The search covers 11 crystals of space group I4/mmm. The target is a mean nearest-neighbour distance of 2.1516 Å with a tolerance of 0.0400 Å, and each candidate is calculated singly with r2SCAN in the unnamed code.

The mean atomic mass is already known for every candidate. The table below lists it.

\begin{tabular}{lr}
\hline
candidate & mean atomic mass (u) \\
\hline
Ti2Ag & 67.87 \\
TaPt2 & 190.37 \\
BaMg4 & 46.91 \\
Sc3AlN4 & 27.23 \\
Cu2Sn & 81.93 \\
WMo8 & 105.72 \\
La4InTe3 & 131.66 \\
SiO2 & 20.03 \\
LiCu2P2 & 39.20 \\
Ba8As4H2O & 94.42 \\
Hf6TaWC8 & 95.74 \\
\hline
\end{tabular}

In crystals of space group I4/mmm, the mean nearest-neighbour distance has mostly increased with the mean atomic mass in earlier results. The search relies on this tendency when choosing candidates. BaMg4 is calculated first. The result is 3.2066 Å. The target lies below this value. The next crystal should have a lower mean atomic mass, and Sc3AlN4, at 27.23 u, is chosen. Its result is 2.1492 Å. This crystal is therefore the one sought, and the search ends.